SrPtAs (P6_3/mmc): setting the lattice parameter c by means of the share of Pt replaced by Au

The question is at which share of Pt replaced by Au the lattice parameter c of SrPtAs (P6_3/mmc) reaches 9.03 Å, within 0.03 Å. Calculations with PBE in the unnamed code provide the answer. Calculations are available only at 0, 25, 62.5, 75 and 100 %, so the search is confined to these settings.

At 0 %, the initial run yields 9.11 Å. With the first run placed at one end of the range of settings and its result too high, the remaining candidates all lay on one side, and the following run, at 25 %, gave 9.03 Å. That result falls within the tolerance, which brought the search to an end.